The task was to find which of 8 point defects in crystals that contain chlorine had a maximum gap near the Fermi level of 2.23 eV, within 0.10 eV. The maximum gap near the Fermi level was calculated with PBE in Quantum ESPRESSO 7.5 for one candidate at a time.

The table below lists the distance to the site's neighbours of each candidate, taken from earlier calculations.

| candidate | crystal structure | defect | mean distance to neighbours (Å) |
|---|---|---|---|
| TlCl | rock salt | S-doped, cell of 32 atoms | 3.087 |
| CsK3Cl4 | C2/m | Ba-doped, cell of 32 atoms | 3.118 |
| Rb3Mn2Cl7 | I4/mmm | 7.14% O | 1.880 |
| BaClF | P4/nmm | Te-doped, cell of 24 atoms | 3.440 |
| LaCl3 | P6_3/m | Br-doped, cell of 24 atoms | 3.393 |
| Cs2SnCl6 | Fm-3m | Ba-doped, cell of 36 atoms | 3.529 |
| Na4BrCl3 | Immm | 12.5% Mg, −0.75% biaxial strain in the (100) plane | 2.828 |
| AgCl | rock salt | S-doped, cell of 32 atoms | 2.553 |

For point defects in crystals that contain chlorine, earlier results had shown that a larger distance to the site's neighbours mostly went with a larger maximum gap near the Fermi level. The next candidate was chosen with this in mind.

The first calculation was for Rb3Mn2Cl7 with 7.14% O, and the result was 0.57 eV. Because the result was too low, the search turned to a larger distance to the site's neighbours. S-doped AgCl, with a distance to the site's neighbours of 2.553 Å, gave 0.83 eV. To bring the value up, a candidate with a larger distance to the site's neighbours was needed. The choice was S-doped TlCl, at 3.087 Å, and its result was 2.11 eV. The last two results, joined by a straight line, pointed to a distance to the site's neighbours of about 3.137 Å. The next candidate was therefore Ba-doped CsK3Cl4, with 3.118 Å, and it gave 4.76 eV. The search was stopped because no untried candidate had a distance to the site's neighbours between 3.087 Å and 3.118 Å, which was the range where the results and the search rule placed the wanted crystal. The nearest value found was 2.11 eV, for S-doped TlCl.